This section looks for the biaxial strain in the (0001) plane at which the density of Al2O3 (R-3c) comes to 4.01 g/cm³ (to within 0.01 g/cm³). The calculations use PBE+D3(BJ) in CP2K. Only the settings -2, -1, 0, +1 and +2 % are available for calculation.

We begin at 0 %, which gives 3.95 g/cm³. The current value is too low. It is known that stretching a crystal usually lowers its density, so the appropriate next step is -2 %, for which the value is 4.07 g/cm³.

From the last two runs, a linear estimate places the target near -1.0 %. The run at -1 %, the nearest available, yields 4.01 g/cm³. Since this is close enough to 4.01 g/cm³, the search ends at this point.